For 14 crystals of four elements, the band gap is computed candidate by candidate with PBEsol0 in VASP until one reaches 2.613 eV within 0.200 eV. Geometries were taken from a preceding HSE06 relaxation.

The following table lists the known mean atomic mass of each candidate.

```
candidate   structure  mean atomic mass (u)
ZnHg2PbS4         R3m                 100.2
ZrTi2GeO8        Cmmm                  32.3
GaCd2CuS4       I-42m                  60.8
GaInAsP        P222_1                  72.6
La2ScGaO6        C2/m                  48.8
GaInAsP         I-4m2                  72.6
GaInAsP          Ima2                  72.6
GaInAsP          Pmm2                  72.6
Pb4TeSeS2        P2/m                 137.4
ZrHfTi2O8        Cmmm                  41.1
ZrTi2SiO8        Cmmm                  28.6
La2ScInO6        C2/m                  53.4
La2ScAlO6        C2/m                  44.6
ZnHg2PbSe4        R3m                 123.7
```

The selection is guided by earlier results for crystals of four elements: in these, the band gap mostly falls as the mean atomic mass rises.

Initial candidate: La2ScInO6, with 6.409 eV. Since the result is too high, the next candidate has a higher mean atomic mass. ZnHg2PbSe4, with 123.7 u, gives 1.420 eV. Linear estimate: mean atomic mass of about 106.9 u. Among the remaining candidates, ZnHg2PbS4 (100.2 u) is nearest and yields 1.915 eV. The result is too low. Next is a crystal with a lower mean atomic mass: GaInAsP (P222_1), with 72.6 u. It gives 1.787 eV. The value for GaInAsP (P222_1) does not follow the expected dependence on mean atomic mass. The search proceeds with the remaining candidates. We need to bring the value up, so the next crystal should have a lower mean atomic mass. We pick GaCd2CuS4 (60.8 u) and get 2.477 eV. This is the crystal that was sought, and the search ends.